## Selection of a crystal with a chosen effective hole mass from crystals that contain aluminium

Which of 10 crystals that contain aluminium has an effective hole mass of 0.351 mₑ, within 0.060 mₑ? The effective hole mass is calculated with r2SCAN in VASP 6.6.1, one candidate at a time.

Earlier calculations provide the following minimum direct gap for the candidates.

| candidate | minimum direct gap (eV) |
|---|---|
| Al5B2N7 (R3m) | 4.4 |
| TiAl2PbO6 (R32) | 1.3 |
| Al3GaSb4 (Cc) | 1.1 |
| Y2AlGa3N6 (Cm) | 2.2 |
| AlInHgTe2S2 (C2) | 1.2 |
| ScAlN2 (P4/mmm) | 1.1 |
| AlIn4As5 (R3m) | 0.4 |
| ScAlBi2O6 (P4/mmm) | 1.5 |
| LuAlGa2O6 (R3) | 4.1 |
| LuAlO3 (P6_3/mmc) | 4.6 |

The choice is guided by earlier results for crystals that contain aluminium. In these, a larger minimum direct gap mostly accompanies a larger effective hole mass. The search starts with LuAlGa2O6, which gives 2.037 mₑ. This is too high, so a crystal with a smaller minimum direct gap is next: Al3GaSb4, with 1.1 eV. It gives 0.162 mₑ. A linear estimate places the target at a minimum direct gap of about 1.4 eV. Among those not yet calculated, TiAl2PbO6 comes closest with 1.3 eV. It yields 1.671 mₑ. A value above the target calls for a smaller minimum direct gap. The choice is AlInHgTe2S2, whose minimum direct gap is 1.2 eV, and its result is 0.344 mₑ. The search is complete. This crystal is the one that was looked for.